There are 9 crystals that contain antimony to choose from. The aim is a maximum zone-centre phonon frequency without LO shift of 165 cm⁻¹, within 20 cm⁻¹. Candidates are calculated one after the other with PBEsol in VASP. The following table gives one known value per candidate, the mean atomic mass.

```
candidate              mean atomic mass (u)
MgSb2O6 (P4_2/mnm)                    40.42
MnAuSb (half-Heusler)                124.56
Ga2SbAs (Pmn2_1)                      84.03
AlIn2SbP2 (Imm2)                      73.39
Al3SbP2 (I-4m2)                       44.11
DyNiSb (half-Heusler)                114.32
SrTaSbO6 (F-43m)                      54.04
ZnAlSbSe (R3m)                        73.27
Li2RuSb2 (Cmcm)                       71.69
```

Earlier results for crystals that contain antimony help here. In them, mean atomic mass and maximum zone-centre phonon frequency without LO shift mostly move in opposite directions. The choice of candidate follows from this.

The search begins with ZnAlSbSe, which gives 345 cm⁻¹.

The value is too high. We therefore choose a crystal with a higher mean atomic mass. That crystal is Ga2SbAs, with 84.03 u. It gives 254 cm⁻¹.

This is above the target. A higher mean atomic mass should help. DyNiSb has a mean atomic mass of 114.32 u, and its result is 175 cm⁻¹.

The value meets the target of 165 cm⁻¹. The search ends with this crystal.